### Adjustment of biaxial strain in the (010) plane to set the mean nearest-neighbour distance of W2MoSi6 (C222)

Calculations with LDA in VASP were used to find the biaxial strain in the (010) plane giving W2MoSi6 (C222) a mean nearest-neighbour distance of 2.520 Å, within 0.004 Å. The set of settings was fixed in advance at -3.6, -2.4, -1.2 and 0 %, so runs could be made at these values only.

The first run, at 0 %, gave 2.547 Å. The value so far was too high. Since stretching a crystal usually moves its atoms apart, the next run used −2.4 %, which gave 2.491 Å. The last two runs, joined by a straight line, met the target near −1.2 %. The next run used −1.2 %, as near as was available, and gave 2.519 Å. With this the target was reached within the tolerance. The search took three runs in total.